Finding the biaxial strain in the (100) plane that gives InAg (P4/mmm) a chosen strain normal to the plane

The task is to find the biaxial strain in the (100) plane at which InAg (P4/mmm) has a strain normal to the plane of −0.932 %, within 0.200 %. The calculations use PBEsol in GPAW. The available settings are limited to -1, -0.5, +0.5 and +1 %.

At −1 %, the first calculation gives 1.965 %. So far the value is too high. It is known that a crystal that is stretched in a plane usually gets thinner across it. This points to +0.5 % as the next setting. The result is −1.020 %. This matches the target of −0.932 % within the tolerance. The search stops here.